Which of 14 films that contain cadmium has a work function of 3.196 eV, within 0.070 eV? The work function is calculated with PBE in SIESTA 5.4.2 for one candidate at a time.

Earlier calculations provide the mean nearest-neighbour distance for every candidate, as collected in the following table.

| candidate | crystal structure | film | mean nearest-neighbour distance (Å) |
|---|---|---|---|
| Zn3Cd2Ag(11-20) | – | 9 Å, Ag at the surface | 2.6882 |
| ScCdHg2(0001) | – | 7 Å, Hg at the surface | 3.0695 |
| Li2CdAg(100) | – | 11 Å, Ag at the surface | 2.7715 |
| CdTe(110) | rock salt | 10.7 Å | 2.9786 |
| ScCd3(0001) | – | 7 Å, Cd at the surface | 3.0806 |
| Zn3CdPt2(001) | – | 7 Å, Cd at the surface | 2.5636 |
| ScZn2Cd(0001) | – | 7 Å, Zn at the surface | 2.8982 |
| CdNiSe2(11-20) | R3m | 4.1 Å | 2.3885 |
| Li10Cd5Ag3Au2(100) | – | 11 Å, Au at the surface | 2.7441 |
| Mg2ScCd(0001) | – | 7 Å, Mg at the surface | 3.0703 |
| Mg15Cd2Ag3(0001) | – | 12 Å, Cd at the surface | 3.0249 |
| CdCu2Sn(11-20) | P-6m2 | 4.2 Å | 2.5944 |
| ZnCd(11-20) | – | 9 Å, Cd at the surface | 2.7203 |
| MgCdO2(10-10) | R-3m | 4.5 Å | 2.0387 |

Among films that contain cadmium, a larger mean nearest-neighbour distance has mostly gone with a smaller work function in earlier results, and this guides the search. First comes Zn3Cd2Ag(11-20), with a work function of 3.674 eV. With the result above the target, ScZn2Cd(0001) is chosen for its larger mean nearest-neighbour distance of 2.8982 Å. It gives 2.867 eV. A straight line through the last two results puts the target at a mean nearest-neighbour distance of about 2.8126 Å. Of those left, Li2CdAg(100) comes nearest (2.7715 Å), and it gives 3.446 eV. Taken together, the results so far and the rule guiding the search place the sought crystal at a mean nearest-neighbour distance between 2.7715 Å and 2.8982 Å. None of the candidates not yet computed falls in that range, so the search closes after three runs without a match. The nearest value came from Li2CdAg(100), at 3.446 eV.